### A search through films with (100) faces for a given ionisation energy

This search aims to find which of 10 films with (100) faces reaches an ionisation energy of 4.685 eV, to within 0.100 eV. The calculations use r2SCAN in VASP 6.6.1, one crystal after another. Before these calculations, the crystal structures had been relaxed with a different method, PBEsol.

Each candidate's band gap has been calculated before, and those values are collected below.

```
candidate         crystal structure                     film  band gap (eV)
CdPbSe2(100)                 Pmn2_1                    8.1 Å           1.53
Ca2SnO4(100)                   Pbam                    8.6 Å           2.12
Zn3Hg2Te5(100)                I-4m2                    8.8 Å           1.26
NbAlO4(100)                    C2/m                   11.6 Å           3.80
BaAl2Te4(100)                  I422                   16.9 Å           2.07
Pb2SeS(100)                  P4/nmm                    8.6 Å           1.28
MgCd4Te3Se2(100)              I-4m2                    4.5 Å           2.25
Ga3In3SbAs5(100)                  –  12 Å, Sb at the surface           1.33
HfSiO4(100)                  P4/nbm                    7.5 Å           4.53
K3AuGe4(100)                   Pmmn                    6.6 Å           1.06
```

Past results for films with (100) faces suggest that a larger band gap mostly comes with a higher ionisation energy. The search leans on that tendency when picking candidates.

The search starts with Ga3In3SbAs5(100), which gives 5.104 eV. The value lies above the target. A smaller band gap is needed, and K3AuGe4(100), with 1.06 eV, gives 2.874 eV. Drawing a straight line through the two latest results suggests a band gap of roughly 1.28 eV. The nearest remaining candidate is Pb2SeS(100), at 1.28 eV, which yields 4.657 eV. That falls inside the tolerance, so this is the crystal the search set out to find.